## Finding the strain along [0001] under uniaxial stress that gives Te (P3_221) a chosen volume per atom

The question is which strain along [0001] under uniaxial stress brings the volume per atom of Te (P3_221) to 35.86 Å³, within 0.01 Å³. Runs with r2SCAN in VASP are used to find it. Only the settings 0, +1.2, +2.4 and +3.6 % are accessible in the calculations.

The initial setting is 0 %. It gives 36.15 Å³. The first run was made at an extreme setting. Its result was too high. This left only the settings on one side as candidates. The next choice was +2.4 %, which gave 35.94 Å³.

A linear estimate puts the target at roughly +3.3 %. The nearest setting, +3.6 %, gives 35.86 Å³. With this result, the target of 35.86 Å³ is met within the tolerance. The search is complete.